The aim is to find, among 10 crystals with the rutile structure, one with a density of states near the Fermi level of 0.904 states/eV per atom within 0.020 states/eV per atom. Candidates are calculated one by one using PBEsol in FLEUR. Before these calculations, all structures had been relaxed with PBE. The mean atomic mass of each candidate is already known and is listed below.

| candidate | mean atomic mass (u) |
|---|---|
| VO2 | 27.6 |
| MgO2 | 18.8 |
| Ag2B | 75.5 |
| IrO2 | 74.7 |
| NbO2 | 41.6 |
| MoO2 | 42.6 |
| Zr2N | 65.5 |
| Ti2N | 36.6 |
| RuO2 | 44.4 |
| Hg2B | 137.3 |

The search draws on a trend seen in earlier results for crystals with the rutile structure, where a higher mean atomic mass mostly comes with a lower density of states near the Fermi level.

For the first candidate, MoO2, the result is 0.453 states/eV per atom. The last result is short of the target, so the search moves to MgO2, which has a lower mean atomic mass (18.8 u). It returns 1.625 states/eV per atom. Linear estimate for the mean atomic mass at the target: about 33.4 u. Nearest remaining candidate: Ti2N, at 36.6 u, giving 0.501 states/eV per atom. The last two results, joined by a straight line, indicate a mean atomic mass of around 30.2 u. The closest candidate still available is VO2 (27.6 u). Its result is 0.521 states/eV per atom. After four runs, the workflow stops without finding a suitable crystal. The rule that guided the search, taken together with the values obtained, places the required mean atomic mass between 18.8 u and 27.6 u. No untried candidate lies within that interval. The nearest value came from VO2, with 0.521 states/eV per atom.